Which of 9 single layers has an ionisation energy of 7.0 eV, within 0.1 eV? The ionisation energy is calculated with HSE06 in VASP 6.6.1, one candidate at a time. The crystal structures were relaxed beforehand with r2SCAN.

Earlier calculations have already determined the band gap of each candidate. These values are listed here.

| candidate | band gap (eV) |
|---|---|
| PtS2 | 2.673 |
| PbSb2Te4 | 1.128 |
| GaBi2SbTe6 | 0.778 |
| Bi5SbTe9 | 1.213 |
| Pt2SnSe6 | 1.770 |
| Pt2SnS6 | 2.391 |
| Pt2SnTe6 | 0.852 |
| WTe2 | 1.429 |
| WMoTe3S | 1.439 |

Earlier results for single layers show that those with a larger band gap mostly have a higher ionisation energy. This guides the choice of candidates.

1. The first candidate is Pt2SnSe6. Its ionisation energy comes out as 6.0 eV.
2. A candidate with a larger band gap should bring the value up. The next one is PtS2, whose band gap is 2.673 eV, and it gives 7.0 eV.

This matches the target of 7.0 eV within the tolerance. The crystal sought has been found.